The search here runs through 12 crystals that contain palladium, looking for a formation energy of −2.383 eV/atom within 0.080 eV/atom. Each candidate is calculated in turn with PBE+U, using VASP 6.6.1. Already on hand for all candidates is the mean atomic mass, given below.

```
candidate            mean atomic mass (u)
KNiPdF5 (Imma)                      37.40
Ba2NiPdF9 (P2_1)                    46.98
Ba3CrPdO6 (C2/c)                    60.58
NaMnPdF6 (P4_2nm)                   33.15
Eu3Pd20As6 (Fm-3m)                 104.61
CoPd2F6 (P4_2/mnm)                  42.86
EuPd2Si (Pnma)                      98.22
Mn3PdO7 (P2_1/m)                    34.84
GdCd4Pd (Cmcm)                     118.88
GdCd4Pd2 (P4_2/mnm)                117.10
GdIn4Pd (P2_1/m)                   120.49
Eu3Pd13B2 (P6/mmm)                 103.39
```

Guided by earlier results for crystals that contain palladium, the search relies on the finding that those with a higher mean atomic mass mostly show a higher formation energy.

1. Starting with Ba2NiPdF9, the calculation gives −2.989 eV/atom.
2. To bring the value up, a crystal with a higher mean atomic mass is chosen: Ba3CrPdO6, at 60.58 u. It gives −2.353 eV/atom.

That matches the target of −2.383 eV/atom, so this crystal is the one sought.